Here, 10 crystals of space group P3m1 are candidates. One of them should have a minimum direct gap of 1.78 eV, within 0.07 eV. The candidates are calculated one by one with HSE06@PBE, using GPAW 26.7.0. A separate method, PBEsol, was used earlier to relax the structures.

The table below gives the known mean atomic mass of every candidate.

\begin{tabular}{lr}
\hline
candidate & mean atomic mass (u) \\
\hline
Zn2HgS3 & 71.3 \\
Cd4TeSe3 & 101.8 \\
Ca2PCl & 36.6 \\
Y3GaN4 & 49.1 \\
AlGa2Sb3 & 88.6 \\
Si7PbC8 & 31.2 \\
AlGa2BP4 & 37.6 \\
Ca2AsCl & 47.6 \\
Mg4GeSnO8 & 29.8 \\
Ca2SbCl & 59.3 \\
\hline
\end{tabular}

Among crystals of space group P3m1, a higher mean atomic mass has mostly been found together with a smaller minimum direct gap. The choice of candidates is guided by this.

The first choice is AlGa2Sb3, with a result of 0.91 eV.

The result is too low. A lower mean atomic mass is therefore sought. Zn2HgS3 is chosen (71.3 u), and it gives 1.73 eV.

The target of 1.78 eV is met by this crystal. The search stops here.